Tuning the minimum optical phonon frequency of Al2NiRh (P4/mmm) by pressure

The aim is to find the pressure at which Al2NiRh (P4/mmm) has a minimum optical phonon frequency of 150 cm⁻¹, to within 1 cm⁻¹. Calculations were carried out with PBE in GPAW 26.7.0. The available settings are limited to 0, 1.5, 3, 4.5 and 6 GPa.

A first calculation at 0 GPa gives a value of 144 cm⁻¹. With the first run at the outermost setting and its value too low, only settings on the opposite side are left to consider. The next run, at 3 GPa, gives 150 cm⁻¹. As this lies within the tolerance around the target value, 150 cm⁻¹, the search stops here after two runs.